Search among crystals that contain silicon by minimum direct gap

Which of 11 crystals that contain silicon has a minimum direct gap of 4.540 eV, within 0.100 eV, is determined by calculating the minimum direct gap for one candidate at a time with LDA in GPAW 26.7.0. Structural relaxation had been carried out separately, with PBE, prior to these calculations. Each candidate is listed below with its known mean atomic mass.

```
candidate  structure  mean atomic mass (u)
MgSi2GeO7         C2                    24
Ti3SiO8         C2/m                    25
Sr6SiGeO2       Imm2                    66
TiSiO4         P-3m1                    23
Si3N4           P31c                    20
TiSiO4            P2                    23
HfSi2GeO8         Cm                    36
TiSiO4           I-4                    23
Si3N4         P6_3/m                    20
SiSn3O8         C2/m                    43
Cd2SiGeO6         R3                    42
```

Earlier results for crystals that contain silicon show that those with a higher mean atomic mass mostly have a smaller minimum direct gap. For crystals that contain silicon, this is used to guide the choice.

For MgSi2GeO7, the first candidate, a minimum direct gap of 3.729 eV is obtained. With the result too low, Si3N4 (P31c) is calculated next, as its mean atomic mass of 20 u is lower. The value obtained is 4.563 eV. This is the crystal that was looked for. The search is concluded after two runs.